**Selecting by minimum optical phonon frequency from a set of crystals of space group P-3m1 that contain carbon**

Problem: among 12 crystals of space group P-3m1 that contain carbon, find one with a minimum optical phonon frequency within 6 cm⁻¹ of 27 cm⁻¹. Method: r2SCAN, in VASP 6.6.1, calculating one candidate after another.

From earlier calculations we already know the volume per atom of every candidate. These values are collected in the following table.

```
candidate  volume per atom (Å³)
Ti2CN                      9.91
Sc3C2F                    13.23
SiC                       10.65
Hf2CN                     12.01
Cs2PtC2                   29.36
Zr2CN                     12.60
Sc3C2Cl                   15.10
ZrTa2C3                   11.71
K2PtC2                    23.76
Rb2PtC2                   26.32
Sc3C2I                    17.13
Sc3C2Br                   15.88
```

Earlier calculations on crystals of space group P-3m1 that contain carbon show that the minimum optical phonon frequency mostly decreases as the volume per atom increases. This rule, which we apply only to crystals of space group P-3m1 that contain carbon, guides the choice.

We start with Sc3C2F. The calculation gives 91 cm⁻¹. We are above the target, so we move to Sc3C2I, with a larger volume per atom of 17.13 Å³. Its result is 69 cm⁻¹. A straight line through the last two results puts the target at a volume per atom of about 24.58 Å³. Of the remaining crystals, K2PtC2 comes nearest (23.76 Å³), and it gives 57 cm⁻¹. This is too high, so we turn to a crystal with a larger volume per atom: Rb2PtC2, with 26.32 Å³. It gives 38 cm⁻¹. Drawing a straight line through the last two points, we expect the target near a volume per atom of 27.80 Å³. The closest remaining candidate is Cs2PtC2, at 29.36 Å³, which yields 27 cm⁻¹. This is the crystal we were looking for, so the search ends after five runs.